Finding the strain along [001] under uniaxial stress at which Zr4Co7Ge6 (Im-3m) reaches a set volume per atom

The volume per atom of Zr4Co7Ge6 (Im-3m) should reach 14.432 Å³ within 0.005 Å³. The strain along [001] under uniaxial stress is varied to find the point. Method: PBE, program: the unnamed code. Calculations can be done for -0.5, 0, +0.5 and +1 % and for no other settings.

First setting 0 %. The value comes out as 14.398 Å³. The value so far is too low. It is known that stretching a crystal usually gives it more volume. So the next setting is +1 %. It gives 14.463 Å³. Drawing a straight line through the two latest runs points to about +0.52 %. So the next run is at +0.5 %, which gives 14.430 Å³. This lies within the tolerance. The search ends.